Among 13 crystals of space group Pnma, which one has a maximum atomic spin moment of 3.2 μB, within 0.3 μB? PBE+U calculations in VASP are run for one candidate at a time. The table below gives the volume per atom of every candidate. These values come from earlier calculations.

```json
[
  {"candidate": "GdNiGe", "volume per atom (Å³)": 18.4},
  {"candidate": "CsVGeO4", "volume per atom (Å³)": 19.9},
  {"candidate": "SrScCrO4", "volume per atom (Å³)": 16.8},
  {"candidate": "Gd3InAu2Pt", "volume per atom (Å³)": 23.9},
  {"candidate": "EuSc2PdSi3", "volume per atom (Å³)": 19.3},
  {"candidate": "YVO3", "volume per atom (Å³)": 11.6},
  {"candidate": "Eu2YCo", "volume per atom (Å³)": 30.7},
  {"candidate": "CdCoRhO4", "volume per atom (Å³)": 10.4},
  {"candidate": "MgCoGeO4", "volume per atom (Å³)": 11.3},
  {"candidate": "GdTlPt", "volume per atom (Å³)": 23.5},
  {"candidate": "GdLuO3", "volume per atom (Å³)": 13.9},
  {"candidate": "EuInPd", "volume per atom (Å³)": 24.9},
  {"candidate": "KVPbO4", "volume per atom (Å³)": 17.3}
]
```

The choice follows a trend seen in earlier results for crystals of space group Pnma. There, a larger volume per atom mostly means a larger maximum atomic spin moment.

The search starts with GdNiGe. The result is 6.9 μB. Above the target. A smaller volume per atom is needed, so CdCoRhO4 comes next, with 10.4 Å³. Its result is 0.0 μB. A linear estimate from the last two results gives a volume per atom of about 14.1 Å³. The nearest candidate left is GdLuO3 (13.9 Å³). Result: 6.8 μB. The last two results, joined by a straight line, point to a volume per atom of about 12.0 Å³. YVO3, at 11.6 Å³, is the closest left. It gives 1.8 μB. The search ended without a match after four runs. The results so far and the search rule place the wanted volume per atom between 11.6 Å³ and 13.9 Å³. None of the untried candidates falls in that range. The closest result was that of YVO3, with 1.8 μB.